We look for the biaxial strain in the (0001) plane at which PrCd3 (R-3m) has a density of 7.87 g/cm³, within 0.01 g/cm³, using PET-OMat-S calculations in UPET. Calculations are available only at the following settings: -1, 0, +1 and +2 %.

A first calculation at 0 % yields 7.97 g/cm³. The value so far is too high. Since stretching a crystal usually lowers its density, the next run moves to +2 %, which gives 7.77 g/cm³.

Drawing a straight line through the last two results puts the target near +1.0 %. At the nearest setting, +1 %, the result is 7.87 g/cm³. The search is complete, since the result now meets the target of 7.87 g/cm³ within the tolerance. It used three runs.